For ZrPtS4 (P2/m), we look for the biaxial strain in the (100) plane that brings the mean nearest-neighbour distance to 2.4584 Å, within 0.0005 Å. Each setting is calculated with MACE-MPA-0+D3(BJ), using MACE 0.3.16. Only the following settings can be run: -1, 0, +1 and +2 %.

The first run, at 0 %, gives 2.4549 Å. The value so far is too low. Since stretching a crystal usually moves its atoms apart, the next setting should lie on the side that corrects this, so the next run uses +2 %. It gives 2.4621 Å. The linear estimate from the last two runs is about +1.0 %. The nearest setting that can be used is +1 %. It gives 2.4585 Å. The result falls within the tolerance. No further runs are needed.